Among 14 crystals of space group Pm-3m, we search for one with a volume per atom of 29.60 Å³, within 0.90 Å³, calculating each candidate in turn with PBE in the unnamed code. The mean atomic mass of every candidate is already known, as the table below lists.

```
candidate,mean atomic mass (u)
LuAuC6,55.50
Na3AuBi,94.98
Ga2As3,72.84
Na3SF,24.01
Zn2Ge3,69.73
GeSn3O,88.95
W4Si,152.69
KGe3Pb,92.84
InW4,170.04
Zr3TaZn,104.00
Ti4C,40.70
Ga3InN4,47.50
Al7Tl,49.16
Ti3AlC,36.52
```

For crystals of space group Pm-3m, earlier results link the two properties: where the mean atomic mass is higher, the volume per atom is mostly larger too. That pattern steers the search.

1. KGe3Pb goes first, with a volume per atom of 35.27 Å³.
2. Too high. We turn to LuAuC6, whose mean atomic mass is lower at 55.50 u, and obtain 10.55 Å³.
3. The last two results, joined by a straight line, suggest a mean atomic mass of about 84.28 u. Among those left, GeSn3O (88.95 u) fits best. Its result is 30.77 Å³.
4. That is too high, so we pick a crystal with a lower mean atomic mass: Ga2As3, with 72.84 u. It gives 24.41 Å³.

After four runs, the search ends without a match. The results so far and the rule that guides the search put the mean atomic mass of the wanted crystal between 72.84 u and 88.95 u, yet none of the untried candidates falls in that range. The closest result belongs to GeSn3O, at 30.77 Å³.